# Search over strain along [010] under uniaxial stress for a target transverse strain in AlInCu2O4 (C2/m)

This record follows a search for the strain along [010] under uniaxial stress that brings the transverse strain of AlInCu2O4 (C2/m) to 0.34 %, within 0.03 %. All runs used LDA in SIESTA 5.4.2. Calculations are available only at the following settings: -1.6, -0.8, +0.8 and +1.6 %.

At -0.8 %, the first run gives 0.17 %.

Given that the value is too low and that a crystal that is stretched in one direction usually shrinks across it, the appropriate next setting is -1.6 %. It yields 0.34 %.

Since this is within the tolerance, the search is complete.